The aim is to find the biaxial strain in the (001) plane that gives Al3CoNi2 (P4/mmm) a volume per atom of 11.525 Å³, to within 0.010 Å³. We run calculations with PBEsol in VASP to find it. Only the following settings are possible for the runs: -1, 0, +1 and +2 %.

At +1 %, the first run gives 11.694 Å³.

The result was too high, so the setting had to change. From physics, stretching a crystal usually gives it more volume. This points to -1 %, which gave 11.528 Å³.

That is close enough to the target of 11.525 Å³. The search stops here.